**Search over share of S replaced by Se for a target mean nearest-neighbour distance in ZnS (zinc blende)**

Which share of S replaced by Se gives ZnS (zinc blende) a mean nearest-neighbour distance of 2.3450 Å, within 0.0060 Å? Runs with Stillinger-Weber in LAMMPS are used to find it. Runs are available only at 0, 25, 50, 75 and 100 %.

Starting at 50 %, the calculation gives 2.3893 Å. The result is too high. To learn the direction, a second run is made at 100 %. It gives 2.4548 Å. From a straight line through the last two runs, the target lies at about 16 %. At 25 %, the nearest setting, the result is 2.3735 Å. The step went the right way. It did not reach the target, so 0 % is next. It gives 2.3409 Å. The target of 2.3450 Å is reached within the tolerance. The search ends here after four runs.